The maximum zone-centre phonon frequency without LO shift across crystals that contain arsenic: a search for one value

We search 9 crystals that contain arsenic for a maximum zone-centre phonon frequency without LO shift of 431.23 cm⁻¹, within 20.00 cm⁻¹, calculating one candidate at a time with PBEsol in Quantum ESPRESSO. Previous calculations supply the mean nearest-neighbour distance for all candidates, which the table shows.

```
candidate   structure  mean nearest-neighbour distance (Å)
GaAsO3            R3m                                 1.84
Al2Ga2AsP3         Pm                                 2.37
Ga4AsN3         P-43m                                 2.05
Ga2SbAs         P-4m2                                 2.52
GaAlAs2          P3m1                                 2.45
InBAsN            R3m                                 1.83
Sr4As2O        I4/mmm                                 2.71
Al3SbAs2         Imm2                                 2.49
Al2AsP         Pmn2_1                                 2.39
```

The choice follows a trend seen in earlier results for crystals that contain arsenic. Those with a larger mean nearest-neighbour distance mostly have a lower maximum zone-centre phonon frequency without LO shift. Our first choice, GaAsO3, yields 743.83 cm⁻¹. Since the value lies above the target, we move to a larger mean nearest-neighbour distance and take Al2Ga2AsP3, at 2.37 Å. It yields 430.96 cm⁻¹. With this crystal the search is complete after two runs, since it is the one we are looking for.